## Finding the share of Cr replaced by Al that gives Cr2CdS4 (spinel) a chosen lattice parameter a

We look for the share of Cr replaced by Al that brings the lattice parameter a of Cr2CdS4 (spinel) to 10.3699 Å, allowing a tolerance of 0.0030 Å. The calculations use PBE in VASP. Since calculations could be done at 0, 25, 50, 75 and 100 % only, the question must be answered among these values.

The first run, at 50 %, gives 10.3391 Å. The result lies below the target, and the direction is not yet known, so we add a run at 25 %. It gives 10.3260 Å. The last step went the wrong way, so the next run is at 100 %, on the other side. It gives 10.3705 Å. That is close enough to 10.3699 Å, and the search stops after three runs.